The task is to find the biaxial strain in the (0001) plane that brings the minimum direct gap of Sc2GaInSe6 (R3) to 0.49 eV, within 0.01 eV. Each run uses PBEsol in GPAW. Runs are possible at -2, -1, 0, +1 and +2 % only.

At 0 %, the first calculation gives 0.45 eV. This is below the target. One run does not show which way to move, so a second run follows at -1 %. It gives 0.42 eV. A straight line through the last two runs reaches the target at about +1.3 %. The nearest available setting is +1 %, and it gives 0.49 eV. The value falls within the tolerance of the target, which ends the search.